Picking out a crystal of wanted minimum optical phonon frequency from crystals of three elements

Target: a minimum optical phonon frequency of 32.5 cm⁻¹, within 5.0 cm⁻¹, from a pool of 12 crystals of three elements. Each run covers one candidate, using HSE06 in the unnamed code.

The table below lists the volume per atom for each candidate, as known from earlier calculations.

| candidate | volume per atom (Å³) |
|---|---|
| TiCo2Si2 (I4/mmm) | 12.363 |
| GdGa3O6 (R3) | 10.724 |
| Be4CdTe5 (I-4m2) | 24.600 |
| AlCo2Ge2 (P-3m1) | 13.010 |
| ZnAl2Se4 (I-42m) | 24.178 |
| AlAgTe2 (I-42d) | 30.821 |
| GaIn4N5 (R-3m) | 11.845 |
| CdGeP2 (I-42d) | 22.493 |
| CoAuSn4 (P4/mmm) | 21.957 |
| Zr3WSi2 (Fmm2) | 17.625 |
| TiAl5Rh (P4/mmm) | 15.919 |
| PdPtSi (half-Heusler) | 15.228 |

Among crystals of three elements, a larger volume per atom has mostly gone with a lower minimum optical phonon frequency in earlier results, and the search uses this as a guide.

Starting from TiAl5Rh, the calculated minimum optical phonon frequency is 162.9 cm⁻¹. With the result too high, we turn to AlAgTe2, which has a larger volume per atom (30.821 Å³). Result: 33.9 cm⁻¹. The search is therefore over: this crystal meets 32.5 cm⁻¹.